Among 15 crystals that contain magnesium, a crystal with a bulk modulus of 48 GPa, within 4 GPa, is sought. Each candidate is calculated in turn with MACE-MPA-0 using MACE 0.3.16.

Values of formation energy for all candidates are available from previous calculations:

\begin{tabular}{lrr}
\hline
candidate & structure & formation energy (eV/atom) \\
\hline
MgFeCo2 & P4/mmm & 0.04 \\
Mg2Cd4Se3S3 & P-3m1 & -0.77 \\
MgCdSn2O4 & Pm & -1.58 \\
Lu3MgO & Pm-3m & -1.25 \\
Mg3Te2Se & P-3m1 & -0.94 \\
Mg2AlInP2O10 & P2\_1 & -2.61 \\
Mg6CoNi2 & P2 & -0.09 \\
Mg2In2O5 & P6\_3/mmc & -2.12 \\
MgGa2In2CdO8 & Cm & -1.90 \\
MgTa2SiO8 & P2 & -2.93 \\
MgTi2ZnO6 & Cm & -2.76 \\
Mg3CdO4 & Pm-3m & -2.29 \\
Mg4SiSnO8 & F-43m & -2.62 \\
Mg2ZnCdO4 & P4mm & -1.99 \\
Mg6CdTe5Se2 & R3m & -0.92 \\
\hline
\end{tabular}

The choice of candidates follows a trend seen in earlier results for crystals that contain magnesium, where a higher formation energy mostly goes with a lower bulk modulus. For Mg6CdTe5Se2, the first candidate, the bulk modulus comes out as 39 GPa. Since the value falls short of the target, a crystal with a lower formation energy is chosen next. This is Lu3MgO, at -1.25 eV/atom, which gives 81 GPa. A linear estimate based on the last two results points to a formation energy of about -0.99 eV/atom, and Mg3Te2Se, the nearest remaining candidate at -0.94 eV/atom, yields 48 GPa. The result agrees with the target of 48 GPa within the tolerance. The search ends with this crystal.